To find, among 9 films that contain indium, the one with a band gap of 1.069 eV, within 0.070 eV, I calculated the candidates one by one using LDA in VASP.

The following table gives the mean nearest-neighbour distance of all the candidates, as found in earlier calculations.

\begin{tabular}{lrrr}
\hline
candidate & crystal structure & film & mean nearest-neighbour distance (Å) \\
\hline
InAlSb2(11-20) & R3m & 4.4 Å & 2.65 \\
LiInO(110) & P4/mmm & 6.2 Å & 2.08 \\
Al2GaInO6(10-10) & P-3m1 & 5.4 Å & 1.85 \\
InBAs2(11-20) & R3m & 5.7 Å & 2.13 \\
Al5InSb6(10-10) & P31m & 6.5 Å & 2.65 \\
InAlN2(11-20) & P3m1 & 9.8 Å & 1.91 \\
In2Au(111) & – & 11 Å, In at the surface & 2.80 \\
Al3InO6(0001) & – & 9 Å, In at the surface & 1.82 \\
AlInS3(10-10) & P6\_3/mmc & 10.2 Å & 2.38 \\
\hline
\end{tabular}

In earlier results for films that contain indium, the ones with a larger mean nearest-neighbour distance mostly have a smaller band gap, so I picked candidates with that in mind. For InBAs2(11-20), the first one I calculated, the result was 0.407 eV. The value fell short, so I went on to Al3InO6(0001), whose mean nearest-neighbour distance of 1.82 Å is smaller. It came out at 1.919 eV. From a straight line through the last two results I estimated a mean nearest-neighbour distance of about 1.99 Å, and InAlN2(11-20), at 1.91 Å, was the closest one still untried. Its result was 1.072 eV. That makes this crystal the one being looked for, and the search stops here.